## A search among crystals that contain nitrogen for a chosen formation energy

The task: among 9 crystals that contain nitrogen, find one with a formation energy of −1.44 eV/atom, within 0.06 eV/atom. Each candidate is calculated in turn with PET-OMat-S+D3(BJ) in UPET. The mean nearest-neighbour distance of every candidate is known from earlier calculations. Here they are.

```
candidate     structure  mean nearest-neighbour distance (Å)
La3LuN4           Pm-3m                                2.576
Zr3Si6Ge3N16         P1                                1.774
GeSn2C3N8            Pm                                1.595
ZnGeN2             P3m1                                1.880
ScAlGa2In2N6         P1                                1.974
Al2InN3           P-3m1                                2.091
Y3InN4             Cmmm                                2.389
GaIn2N3            Immm                                2.215
Sc3AlN4            R-3m                                2.175
```

We can use a trend here. Earlier results for crystals that contain nitrogen show that the formation energy is mostly lower where the mean nearest-neighbour distance is larger. This points to the next candidate.

First up: La3LuN4, with a formation energy of −1.52 eV/atom. That is too low. So a crystal with a smaller mean nearest-neighbour distance comes next: Y3InN4, whose mean nearest-neighbour distance is 2.389 Å. It gives −1.42 eV/atom. The result matches −1.44 eV/atom within the tolerance. The search among the crystals stops here.